Calculations with PET-OMAD-S in UPET are used to determine the pressure at which SrF2 (fluorite) attains an isotopically pure lattice thermal conductivity at 300 K of 14.7 W/(m K), to within 1.0 W/(m K). At our disposal are runs at the settings 0, 5, 10, 15 and 20 GPa and at no others, and it is within this set that the answer has to be found.

A first calculation at 15 GPa yields 28.7 W/(m K).

The value is above the target, and a single run leaves open which way to go. A further run is therefore made at 10 GPa, with the result 21.5 W/(m K).

A straight line through the last two runs reaches the target at about 5.3 GPa. The nearest available setting is 5 GPa, which gives 14.1 W/(m K).

The value is within the tolerance, so the search stops at this point.